## Search over pressure for a target mean nearest-neighbour distance in Mo (bcc)

This entry tracks a search over pressure for Mo (bcc). The target is a mean nearest-neighbour distance of 2.739 Å within 0.001 Å, and each run uses CHGNet 0.3.0 in the chgnet package. Only 0, 1.5, 3 and 6 GPa are available as settings for the runs.

First run at 0 GPa: 2.744 Å.

Current result is too high, and pressure usually brings the atoms closer together. That points to 1.5 GPa, which comes out at 2.739 Å. This meets the tolerance. Search finished.